In this exercise, the volume per atom of 11 crystals that contain phosphorus is calculated one candidate at a time, using PBE+D3(BJ) in the unnamed code, until one comes within 0.50 Å³ of 26.63 Å³. The mean atomic mass needs no calculation, as it is known for all candidates. It is shown in the table below.

```
candidate          mean atomic mass (u)
P2SeS2 (Cm)                        41.0
TaPBr8 (P2/m)                      85.1
AlBP2 (P-3m1)                      24.9
P4S3O3 (C2)                        26.8
MgTiP2Se6 (C2)                     60.8
Ta2NiP3F3 (Cm)                     63.4
ZrPI (P3m1)                        83.0
As4P3I3 (Cm)                       77.3
Zn6P3Br2Cl (P31m)                  56.7
Zr2CdHgP3Cl3 (Cm)                  69.5
AlP3N4 (Imm2)                      22.0
```

Earlier results for crystals that contain phosphorus show that those with a higher mean atomic mass mostly have a larger volume per atom, and we use this to guide the choice. First, Ta2NiP3F3 is calculated, giving a volume per atom of 16.03 Å³. The result is below the target, so we move to a crystal with a higher mean atomic mass. We choose TaPBr8 (85.1 u), which gives 28.89 Å³. A straight line through the last two results puts the target at a mean atomic mass of about 81.3 u. Of the remaining candidates, ZrPI comes nearest (83.0 u), and it gives 26.31 Å³. That matches the target of 26.63 Å³ within the tolerance, and the search is complete after three runs.